At which share of Se replaced by S does the lattice parameter c of MoSe2 (R3m) reach 6.24 Å, within 0.02 Å? I answered this with PBE+D3(BJ) calculations in GPAW 26.7.0. The only settings available for runs are 0, 16.7, 66.7, 83.3 and 100 %.

I started at 83.3 %, which gives 6.32 Å. The result is too high. I made a second run at 66.7 % to find the direction, and it gives 6.40 Å. By a straight line through the two latest results the target lies at about 100 %. At 100 %, the closest available, I get 6.25 Å. That is close enough to 6.24 Å, so I ended the search here.